Finding the pressure at which the maximum zone-centre phonon frequency without LO shift of Ge (P6_3/mmc) is 302.46 cm⁻¹, within 0.90 cm⁻¹, took several PBEsol calculations in Quantum ESPRESSO 7.5, which I describe below. Runs are possible only at 0, 1.5, 3 and 4.5 GPa, so that is the set of settings to choose from.

At 4.5 GPa, the first calculation came out at 308.49 cm⁻¹. With the first run at the very end of the range and its value too high, there was just one direction left to go. 1.5 GPa came next and gave 297.21 cm⁻¹. On a straight line through the previous two points the target falls at about 2.9 GPa. Taking the nearest setting, 3 GPa, gave 303.06 cm⁻¹. Since this lies within the tolerance, the search was complete after three runs.